From 12 crystals of two elements, a crystal with a density of 3.15 g/cm³, within 0.10 g/cm³, was sought. Each candidate was calculated individually with PBE+D3(BJ) in SIESTA 5.4.2. The following table gives the mean atomic mass of each candidate, which was available beforehand.

\begin{tabular}{lr}
\hline
candidate & mean atomic mass (u) \\
\hline
SiS2 (CdI2 type) & 30.7 \\
Sn3N4 (P6\_3/m) & 58.9 \\
SiC (P6\_3mc) & 20.0 \\
Li2O (antifluorite) & 10.0 \\
CdAs2 (I4\_122) & 87.4 \\
HgF2 (fluorite) & 79.5 \\
Sb2S3 (R-3m) & 67.9 \\
ZnF2 (Pbcn) & 34.5 \\
CaF2 (rutile) & 26.0 \\
AlP (zinc blende) & 29.0 \\
Na2Se3 (Cmc2\_1) & 56.6 \\
SnS2 (CdI2 type) & 60.9 \\
\hline
\end{tabular}

Earlier results for crystals of two elements showed that those with a higher mean atomic mass mostly had a higher density. This guided the choice of candidates.

Starting with CdAs2, we obtained 5.88 g/cm³. As the last result was too high, the search moved to a lower mean atomic mass and took Na2Se3 (56.6 u), giving 3.96 g/cm³. A linear estimate from the two most recent results put the target near a mean atomic mass of 43.6 u. The closest remaining candidate was ZnF2, with 34.5 u, which yielded 4.87 g/cm³. With ZnF2, the value departed from the target, contrary to the guide. Since the mean atomic mass was evidently not the only influence, more candidates were tried. As the last result was too high, the search moved to a lower mean atomic mass and took SiC (20.0 u), giving 3.19 g/cm³. This matched the target of 3.15 g/cm³ within the tolerance, so this crystal was the one being looked for.